**Adjusting the strain along [100] under uniaxial stress to set the uniaxial stress of Hf2Ni2Si3Ge (Pm)**

For Hf2Ni2Si3Ge (Pm), the aim was to find the strain along [100] under uniaxial stress at which the uniaxial stress came to -3.375 GPa, to within 0.300 GPa. This was done by calculations with PBE, using VASP. Only the settings -2, -1, +1 and +2 % were open to calculation.

The search began at -1 %, where the value came out at -1.510 GPa.

The current result was too high. As more stretching needs more tensile stress, the setting was moved to -2 %, where the value came out at -3.263 GPa.

The result was therefore close enough to the target of -3.375 GPa, and no further runs were made.